This entry identifies which of 9 crystals that contain silicon has an effective hole mass of 1.456 mₑ, within 0.050 mₑ. It calculates the effective hole mass for one candidate at a time with PBE in the unnamed code. The table below lists the band gap for each candidate, taken from earlier calculations.

| candidate | structure | band gap (eV) |
|---|---|---|
| Si3Ge3N8 | R-3m | 1.7 |
| SiSn3C4 | Amm2 | 0.9 |
| TiSi2CO8 | C2 | 3.8 |
| Li2CdSiS4 | I-4 | 3.1 |
| Si2GeSn3C6 | Cm | 1.1 |
| Si3Ge3N8 | Cc | 3.1 |
| HfSi4C5 | P3m1 | 1.1 |
| Mg4Ti2SiGeO12 | R3 | 3.3 |
| Si2SnC | Pmn2_1 | 0.3 |

In earlier results for crystals that contain silicon, the effective hole mass is mostly larger when the band gap is larger. The candidates are chosen with this in mind. The first candidate is HfSi4C5. Its effective hole mass is 0.428 mₑ. The result falls short of the target. The search moves to a larger band gap and takes Li2CdSiS4 (3.1 eV), which gives 1.448 mₑ. The crystal therefore fits the target, which ends the search.